We look for a crystal with a maximum atomic spin moment of 3.29 μB within 0.03 μB among 11 crystals of space group Pmm2 that contain platinum. Each candidate gets its own PBE calculation in FLEUR MaX-R8.1. The calculations start from structures already relaxed with PBEsol. The table below lists the density of states near the Fermi level for each candidate, taken from earlier calculations.

| candidate | DOS within 0.2 eV of the Fermi level (states/eV per atom) |
|---|---|
| MnFeNi5Pt | 0.8 |
| MnCoPdPt5 | 1.2 |
| Fe2Ni2PdPt3 | 0.9 |
| Mn2FePd4Pt | 0.8 |
| Mn2FeNi4Pt | 1.1 |
| Mn2CoNi4Pt | 1.1 |
| Mn2FeCu4Pt | 0.6 |
| Mn2Ni4PdPt | 1.0 |
| MnNi2Pt | 1.0 |
| CoCu2Pt2Rh | 1.2 |
| FeCoNiPt | 1.0 |

To choose candidates, we use a trend from earlier results: among crystals of space group Pmm2 that contain platinum, a higher density of states near the Fermi level mostly comes with a smaller maximum atomic spin moment. A first calculation for CoCu2Pt2Rh yields 1.90 μB. That is too low, so we take a crystal with a lower density of states near the Fermi level: Mn2FeCu4Pt, with 0.6 states/eV per atom. It gives 3.57 μB. We need a higher density of states near the Fermi level and take MnFeNi5Pt, with 0.8 states/eV per atom. It returns 3.29 μB. That matches the target 3.29 μB within the tolerance, and the search stops at this crystal after three runs.